Find the biaxial strain in the (0001) plane at which BeO (wurtzite) has an in-plane stress of -5.433 GPa, within 0.500 GPa. The runs use PBEsol in Quantum ESPRESSO 7.5. The available settings are limited to -1, -0.5, +0.5 and +1 %.

A first run at +1 % yields 5.047 GPa.

With the value too high and given that more stretching needs more tensile stress, the search moves to -0.5 %. Result: -2.738 GPa.

A linear estimate gives about -1.02 %. The nearest setting that can be run is -1 %. It gives -5.566 GPa.

Close enough to -5.433 GPa, within the tolerance. Done.